# Searching crystals that contain indium for a target effective hole mass

The task: find one of 9 crystals that contain indium whose effective hole mass is 0.6 mₑ, within 0.1 mₑ. We calculate candidates one by one with PBEsol in Quantum ESPRESSO 7.5.

Earlier work gives us the minimum direct gap for all candidates. The table collects them.

\begin{tabular}{lrr}
\hline
candidate & structure & minimum direct gap (eV) \\
\hline
Al2In2BAs5 & Cm & 0.3 \\
InAlN2 & Pca2\_1 & 1.5 \\
TaInPt & half-Heusler & 1.0 \\
Al6GaInN8 & Pm & 2.4 \\
Y3Al2InN6 & P31m & 1.3 \\
Ga5In3N8 & Pm & 0.8 \\
Al2InBN4 & P-42m & 2.0 \\
InAlSb2 & Pmn2\_1 & 0.4 \\
AlIn3N4 & Pc & 0.4 \\
\hline
\end{tabular}

Among crystals that contain indium, a larger minimum direct gap mostly goes with a larger effective hole mass, as earlier results show. This guides our next pick.

We start with Al6GaInN8. The result is 0.9 mₑ. We need a lower value, so we move to a smaller minimum direct gap. Al2InBN4 has 2.0 eV and gives 0.5 mₑ. So this crystal is the one we want. The search ends.